At what biaxial strain in the (100) plane does the density of V2H (C222) come to 5.82 g/cm³, within 0.01 g/cm³? Calculations with PBE in VASP 6.6.1 will settle this. We should keep in mind that runs can only be made at the following settings: -2.4, -1.6, -0.8 and 0 %.

Starting at 0 %, we find 5.78 g/cm³. The value so far is too low. Since stretching a crystal usually lowers its density, the next setting should lie on the side this indicates, and so we take -0.8 %, which gives 5.83 g/cm³. The result is close enough to the target of 5.82 g/cm³, and no further runs are needed.